The question is at which share of O replaced by Se the Debye temperature of Na2O (antifluorite) reaches 255.46 K, within 4.00 K, and PET-OMAD-S calculations in UPET are used to find it. Runs are only possible at 0, 25, 75 and 100 %, so the answer has to come from one of those settings.

At 0 %, the first result is 479.45 K. The first run used the setting at the very end of the range, and its result was too high, so the search continued with the settings on the only side left, beginning with 25 %. It gave 374.88 K. Following a linear estimate based on the last two runs, the target lies near 54 %. The nearest available choice, 75 %, gives 263.46 K. Continuing in the same direction to 100 %, since the previous step did not go far enough, gives 254.68 K. That falls within the tolerance, so no further runs are needed.